There are 11 crystals of three elements to choose from, and the target is an effective electron mass of 0.6 mₑ, within 0.1 mₑ. Each candidate gets its own LDA calculation in CP2K. The table below lists the band gap of each candidate, taken from earlier calculations.

\begin{tabular}{lr}
\hline
candidate & band gap (eV) \\
\hline
Al5Ga3As8 (P3m1) & 0.9 \\
Zn2TeSe (I-42d) & 1.2 \\
YAlN2 (P3m1) & 1.9 \\
NaAgCl2 (P-3m1) & 1.3 \\
ScInN2 (Pmc2\_1) & 1.8 \\
Al2InF9 (P4/mmm) & 4.2 \\
BiSCl (Pnma) & 1.6 \\
Ga3InS4 (P3m1) & 1.2 \\
ZrTi3O8 (P-4m2) & 2.0 \\
KAgBr2 (Pmmn) & 1.8 \\
MgSnO2 (Cm) & 2.4 \\
\hline
\end{tabular}

Previous results offer a hint for crystals of three elements: where the band gap is larger, the effective electron mass is mostly larger too.

The search starts with NaAgCl2, which gives 0.4 mₑ. Since the value is below the target, ZrTi3O8 follows, its band gap of 2.0 eV being larger. It returns 0.6 mₑ. This crystal fits, and the search ends here.